We seek, among 10 crystals of space group F-43m, a crystal whose longitudinal speed of sound equals 7.77 km/s to within 0.10 km/s, calculating the longitudinal speed of sound of each candidate in turn with MACE using MACE-MPA-0+D3(BJ). The mean nearest-neighbour distance of each candidate is known from earlier calculations and is listed in the following table.

| candidate | mean nearest-neighbour distance (Å) |
|---|---|
| Mg4SiGeO8 | 1.8260 |
| ZrSiO4 | 1.6885 |
| ZnWO4 | 1.8284 |
| Mg4TiSiO8 | 1.8421 |
| BaSrZrTiO6 | 2.1715 |
| SiCO4 | 1.4094 |
| SnSiO4 | 1.6675 |
| ZnAl4CdO8 | 1.9404 |
| MgZnIn4O8 | 2.0768 |
| BaSrHfTiO6 | 2.1672 |

Earlier results for crystals of space group F-43m show that those with a larger mean nearest-neighbour distance mostly have a lower longitudinal speed of sound, and this trend guided the choice of candidates. SiCO4 is taken as the first candidate and yields 11.41 km/s. Too high a result leads next to Mg4TiSiO8, whose mean nearest-neighbour distance of 1.8421 Å is larger, and the calculation gives 9.11 km/s. Drawing a straight line through the two most recent results places the target at a mean nearest-neighbour distance of roughly 2.0942 Å, which leads to MgZnIn4O8 (2.0768 Å) and a result of 5.81 km/s. Joining the last two results by a straight line suggests a mean nearest-neighbour distance near 1.9374 Å. The nearest remaining candidate is ZnAl4CdO8, with 1.9404 Å, for which the result is 7.72 km/s. The crystal thus satisfies the requirement, and the search concluded after four runs.